Crystals of space group P-43m screened by Young's modulus

We search 11 crystals of space group P-43m for a crystal whose Young's modulus is 68 GPa to within 7 GPa. Each candidate is calculated separately with PET-OMat-S, using UPET 0.3.1. From earlier calculations we already know the volume per atom of every candidate, as the following table shows.

```
candidate    volume per atom (Å³)
Ge3C5                       10.35
Zr3TiCo4Sb4                 18.48
GaIn3N4                     14.91
In4Sb3As                    34.75
Sn3As4                      29.12
Na2Cd3Te4                   35.61
Na3AgI4                     43.27
Sc3BePS4                    19.89
Zn3CdS4                     21.60
Al4As3P                     22.84
Si3Bi4                      32.39
```

We can use a trend from earlier results for crystals of space group P-43m: those with a larger volume per atom mostly show a lower Young's modulus.

Starting with Na2Cd3Te4, we obtain 17 GPa. This is too low, so we move to a crystal with a smaller volume per atom: Si3Bi4, with 32.39 Å³. It gives 42 GPa. From a straight line through the two most recent results, the target corresponds to a volume per atom of about 29.04 Å³. The closest remaining crystal is Sn3As4 (29.12 Å³), with a result of 67 GPa. With this result inside the tolerance, the search stops here, after three runs.